The goal is a mean nearest-neighbour distance of 2.138 Å, within 0.001 Å, for Sr2HfTiO6 (Fm-3m). The setting to adjust is the biaxial strain in the (001) plane, and each run uses PBEsol in VASP. For this exercise, the available settings are limited to 0, +0.8, +1.6 and +2.4 %.

Starting at 0 %, the result is 2.133 Å. So far the result is too low, and it is known that stretching a crystal usually moves its atoms apart. The search therefore continues with +1.6 % and obtains 2.142 Å. Drawing a straight line through the last two results gives an estimate of about +0.89 %. We run at +0.8 %, the nearest available setting, and get 2.138 Å. With this, the result is within the tolerance and we stop after three runs.